The search looks among 13 crystals of space group C2/m that contain oxygen for one with a band gap of 3.43 eV, to within 0.20 eV. Candidates are calculated one after the other with LDA in Quantum ESPRESSO 7.5. The crystal structures had been relaxed with PBEsol before these calculations. The candidates and their known mean atomic mass are as follows:

| candidate | mean atomic mass (u) |
|---|---|
| CdSnO3 | 55.82 |
| Li2FeCoO4 | 24.08 |
| Sr2HfTaO6 | 63.07 |
| Sr2HfRuO6 | 55.08 |
| ScInSi2O7 | 29.81 |
| TaAlO4 | 45.32 |
| Li3AlGa2O6 | 23.60 |
| AlGaAg2O4 | 47.06 |
| CaH2CClO3 | 17.19 |
| Ti3SiO8 | 24.97 |
| Ga2O3 | 37.49 |
| VW3O8 | 60.87 |
| Y2Si2O7 | 31.45 |

Earlier results for crystals of space group C2/m that contain oxygen show that those with a higher mean atomic mass mostly have a smaller band gap. This guides the choice of the next candidate.

The calculation for Ti3SiO8, the first candidate, gives 1.41 eV. The result is below the target. The next candidate, CaH2CClO3, has a lower mean atomic mass of 17.19 u and gives 3.45 eV. Since the value is within the tolerance, this crystal is the answer, and no further crystals need to be checked.